### Screening crystals that contain silicon for a given mean nearest-neighbour distance

To find which of 14 crystals that contain silicon has a mean nearest-neighbour distance within 0.030 Å of 2.563 Å, I calculated the candidates in turn with MACE-MPA-0, using MACE. Here are the candidates with their mean atomic mass, which I had beforehand:

```
candidate,structure,mean atomic mass (u)
ZnSiO3,Imm2,28.29
V4Ni4Si3Sn,P-43m,53.46
SiSn,Amm2,73.40
Si6C5,C2/m,20.78
CoNiSiGe,Pmn2_1,54.59
Si2GeSnO8,Pmmm,31.29
HfSiO4,Ima2,45.10
ZrW3Si4Ge,Cm,91.97
VSi4C5,R3m,22.33
ZrTaSi4,P2,64.09
CrMoSi4,C2/m,43.38
TiTaSi2,Pmc2_1,71.25
HfSi2PbO8,P3,47.49
CoPtSi4,I4_1/amd,61.06
```

From what we already know about crystals that contain silicon, a larger mean nearest-neighbour distance usually comes with a higher mean atomic mass. That guided the next pick.

1. I started with HfSi2PbO8, whose mean nearest-neighbour distance came out at 1.696 Å.
2. As the last result was too low, the search moved to a higher mean atomic mass and took ZrW3Si4Ge (91.97 u), giving 2.601 Å.
3. Too high. Next I took SiSn, whose mean atomic mass is lower (73.40 u), and got 2.564 Å.

That makes this the crystal I was after, matching 2.563 Å closely enough.